### A screen of crystals that contain indium by volume per atom

The candidates are 16 crystals that contain indium, and the target is a volume per atom of 23.8 Å³, within 0.7 Å³. Calculations with SevenNet-0 in SevenNet 0.13.0 treat them one at a time. The mean atomic mass of each candidate is already known and listed below.

| candidate | structure | mean atomic mass (u) |
|---|---|---|
| ScInN2 | P-4m2 | 46.9 |
| AlGaIn2P4 | Pmm2 | 56.3 |
| Ga2In5As6P | R3m | 85.3 |
| In2NiCuAg4 | Pmm2 | 97.9 |
| Cs3RbLi2In2Cl12 | R3m | 57.7 |
| GaInN2 | P-4m2 | 53.1 |
| AlInS3 | P6_3/mmc | 47.6 |
| YScAl2In2N6 | P3m1 | 41.8 |
| Li2InCd | Heusler | 60.3 |
| Sc5AlIn2N8 | P2 | 37.1 |
| InNiPd | P4/nmm | 93.3 |
| In4SeSO4 | P-6m2 | 63.4 |
| Zn4GaInO7 | P6_3/mmc | 42.9 |
| YScInN3 | I4mm | 48.5 |
| InCo4Bi | P-6m2 | 93.3 |
| Al2InBSb4 | R3m | 83.3 |

The choice is guided by earlier results for crystals that contain indium: in these, a higher mean atomic mass mostly comes with a larger volume per atom.

1. The first candidate is Cs3RbLi2In2Cl12, with a volume per atom of 29.3 Å³.
2. This is too high, so a crystal with a lower mean atomic mass is next: Sc5AlIn2N8, with 37.1 u. It gives 11.5 Å³.
3. Joining the last two points by a straight line gives about 51.3 u as the mean atomic mass for the target. Among those left, GaInN2 at 53.1 u is nearest, with a result of 13.8 Å³.
4. This is too low, so a crystal with a higher mean atomic mass is next: AlGaIn2P4, with 56.3 u. It gives 23.5 Å³.

This crystal meets the target of 23.8 Å³, so the search ends after four runs.